Our target is a transverse speed of sound of 2.19 km/s, within 0.07 km/s, among 10 crystals of space group Pm. The transverse speed of sound is calculated one crystal at a time with SevenNet-l3i5 in SevenNet 0.13.0.

The table lists the volume per atom of each candidate, as known from earlier calculations.

| candidate | volume per atom (Å³) |
|---|---|
| CoPd2PtSi4 | 14.3 |
| Co3NiCu4 | 11.3 |
| Fe2Te3S | 19.6 |
| AlGa2In5Sb5P3 | 30.1 |
| Ga4In2Sb3As2P | 28.1 |
| Al2GaIn5Sb5P3 | 30.1 |
| Sc3AlN4 | 12.8 |
| Ti4W3MoSi8 | 14.5 |
| ZrHfTi2Si8 | 15.5 |
| TiV3Co3PdSi4 | 12.9 |

Among crystals of space group Pm, a larger volume per atom mostly goes with a lower transverse speed of sound, according to earlier results. That helps us pick the next candidate.

The first candidate, TiV3Co3PdSi4, comes out at 3.11 km/s. That is too high, so next we take a crystal with a larger volume per atom: Fe2Te3S, whose volume per atom is 19.6 Å³. It gives 2.20 km/s. This crystal meets the target, and we stop after two runs.